Candidates from a set of 8 crystals that contain rubidium are calculated in turn, with rVV10 in VASP 6.6.1, until one has a band gap within 0.10 eV of 2.11 eV. Relaxation of the structures was done separately, with PBE, before the present calculations.

The candidates and their known mean atomic masses are listed here.

```
candidate    structure  mean atomic mass (u)
Rb2MnTe2          Ibam                    96
Rb2PtF6          P-3m1                    53
CsRbLi4Cl6        C2/m                    38
Rb2MnS2           Ibam                    58
Rb2SnO2     P2_12_12_1                    64
Rb2MnSe2          Ibam                    77
CsRbLi4Br6        C2/m                    60
CsRbLi4I6         C2/m                    84
```

The choice is guided by earlier results for crystals that contain rubidium. In these, a higher mean atomic mass mostly accompanies a smaller band gap.

The calculation for Rb2MnTe2, the first candidate, yields 0.79 eV.

To raise the value, a candidate with a lower mean atomic mass is taken: Rb2MnSe2, at 77 u. The result is 0.93 eV.

This is too low, so a crystal with a lower mean atomic mass is next: Rb2SnO2, with 64 u. It gives 2.08 eV.

This crystal fulfils the condition. The search ends after three runs.